In this exercise, the share of N replaced by P is varied until the mean nearest-neighbour distance of NaCN (Pmmn) equals 1.906 Å within 0.010 Å. The values are calculated with r2SCAN using VASP 6.6.1. The search is restricted to the settings at which runs can be performed, namely 0, 25, 50, 75 and 100 %.

At 0 %, the initial run gives 1.606 Å. The first run was placed at one end of the range of settings, and its result came out too low. Only settings on one side are left to try, so the search moves to 50 %, which gives 1.795 Å. From a linear estimate based on the last two runs, the target should be reached at about 79 %. The run at 75 %, the nearest possible setting, gives 1.827 Å. We have moved the right way but have not yet gone far enough. A run at 100 % gives 1.906 Å. This value is close enough to 1.906 Å, and the search is complete after four runs.